In this example, the question is at which strain along [100] under uniaxial stress the band gap of K2Hg3Ge2S8 (C2) reaches 1.553 eV, within 0.006 eV. To answer it, we run calculations with PBE in GPAW 26.7.0. As a preparation step, all crystal structures were relaxed with PBEsol. For this question, the allowed settings are -3, -1.5, 0, +1.5 and +3 %. A run at any other setting is not possible.

To begin, a run at +1.5 % yields 1.530 eV. Too low so far. One run is not enough to tell the direction, so the next calculation is at -1.5 %, giving 1.570 eV. A straight line through the last two runs reaches the target at about -0.2 %. The nearest available setting is 0 %, which gives 1.541 eV. Here no available setting hits the target. Between -1.5 % and 0 %, two neighbours, the results fall on either side of 1.553 eV, and both miss the tolerance. The nearest result comes from 0 %: 1.541 eV. A straight-line estimate puts the target at about -0.6 %.